# Which value of the thickness of a film with (001) faces gives ZrTiO4 (P2/c) the wanted electron affinity

Using WC in SIESTA 5.4.2, we searched for the thickness of a film with (001) faces at which ZrTiO4 (P2/c) has an electron affinity of 3.60 eV, within 0.02 eV. We took the structures from earlier relaxations with PBEsol. Only 5.1, 7.6, 10.2 and 12.7 Å are available as settings for the runs.

The first run, at 12.7 Å, gives 3.64 eV.

Since the first run used an extreme setting and came out too high, the search could only continue in one direction. 10.2 Å was next and gave 3.59 eV. This is within the tolerance, and the search ends.